The biaxial strain in the (0001) plane at which ScZnInO4 (R3m) reaches a chosen strain normal to the plane

At which biaxial strain in the (0001) plane does ScZnInO4 (R3m) have a strain normal to the plane of -1.78 %, within 0.20 %? To find out, we run WC calculations in SIESTA 5.4.2 at several settings. Here the available settings are -2, -1, +1 and +2 %, and results exist for no others.

We begin at -1 % and obtain 0.91 %.
The result up to now is too high. It is known that a crystal that is stretched in a plane usually gets thinner across it, so the setting should be changed in that sense, and we therefore try +2 %, obtaining -1.91 %.
That is close enough to the target, and the search is complete after two runs.